The goal is a crystal with a volume per atom of 20.604 Å³, within 0.400 Å³, from among 11 crystals that contain zirconium. Each candidate is computed separately using PET-OMat-S in UPET.

The table gives the known mean atomic mass for every candidate.

```
candidate	structure	mean atomic mass (u)
Zr3CN2	Immm	52.28
ZrO2	P2_1/c	41.07
Zr2NiPdSn2	P-4m2	97.50
ZrCo6Si2Ge4	P-6m2	60.89
Na4ZrCO6	C2	24.27
ZrHfIn6	I4mm	119.83
ZrHfTi2Si4	Pmmm	59.72
Zr3Ti2Ge3	P6_3/mcm	73.41
ZrTiO4	Cmmm	33.85
ZrMo2CN2	I4/mmm	53.86
Zr2HfNbO8	P-4m2	48.49
```

Previous results for crystals that contain zirconium relate the two properties. Those with a higher mean atomic mass mostly have a larger volume per atom, and this directs the choice. Starting with Zr2HfNbO8, the result is 11.320 Å³. To raise the value, a candidate with a higher mean atomic mass is taken: ZrHfIn6, at 119.83 u. The result is 22.933 Å³. Joining the last two results by a straight line gives a mean atomic mass of about 105.52 u for the target. Zr2NiPdSn2, whose mean atomic mass is 97.50 u, is the nearest remaining choice and gives 20.547 Å³. This is the crystal sought. The search ends after three runs.